Which of 8 crystals that contain magnesium has a maximum zone-centre phonon frequency without LO shift of 257.56 cm⁻¹, within 8.00 cm⁻¹? I calculate the maximum zone-centre phonon frequency without LO shift with PET-OMat-S in UPET 0.3.1, one candidate at a time.

For every candidate I already know the mean atomic mass, as the following table shows.

<table>
<tr><th>candidate</th><th>structure</th><th>mean atomic mass (u)</th></tr>
<tr><td>Mg5TeSe4</td><td>I-4m2</td><td>56.5</td></tr>
<tr><td>MgZn2HgTe4</td><td>P-4m2</td><td>108.3</td></tr>
<tr><td>MgIr3N</td><td>Pm-3m</td><td>123.0</td></tr>
<tr><td>Mg4As2Se</td><td>P-6m2</td><td>46.6</td></tr>
<tr><td>MgCd4Te5</td><td>I-4m2</td><td>111.2</td></tr>
<tr><td>MgCu2WO6</td><td>R3</td><td>43.1</td></tr>
<tr><td>MgTa11Si8</td><td>P4/m</td><td>112.0</td></tr>
<tr><td>MgFeCuMo</td><td>P4mm</td><td>59.9</td></tr>
</table>

Earlier results on crystals that contain magnesium link a higher mean atomic mass to a lower maximum zone-centre phonon frequency without LO shift in most cases, and I rely on that when picking candidates.

1. For Mg4As2Se, the first crystal I calculate, the result is 421.23 cm⁻¹.
2. To bring the value down, I go to a crystal with a higher mean atomic mass: MgFeCuMo (59.9 u). It gives 279.72 cm⁻¹.
3. That is too high, so I turn to a crystal with a higher mean atomic mass: MgZn2HgTe4, whose mean atomic mass is 108.3 u. It gives 270.00 cm⁻¹.
4. Too high, so the next candidate should have a higher mean atomic mass. I pick MgCd4Te5, with 111.2 u, which gives 257.37 cm⁻¹.

So this is the crystal the search was after, and I stop here.